Finding the biaxial strain in the (10-10) plane that gives MgZnCd4S6 (P3m1) a chosen strain normal to the plane

I tried to determine the biaxial strain in the (10-10) plane at which MgZnCd4S6 (P3m1) reaches a strain normal to the plane of 1.21 %, allowing a deviation of 0.30 %. All runs were done with r2SCAN in VASP. I could only run the calculations at -2.4, -1.2, +1.2 and +2.4 %.

My first run, at -2.4 %, gave 2.72 %. Because a crystal that is stretched in a plane usually gets thinner across it, and my value was too high, I tried -1.2 % next and obtained 1.35 %. The result is within the tolerance, which ended the search after two runs.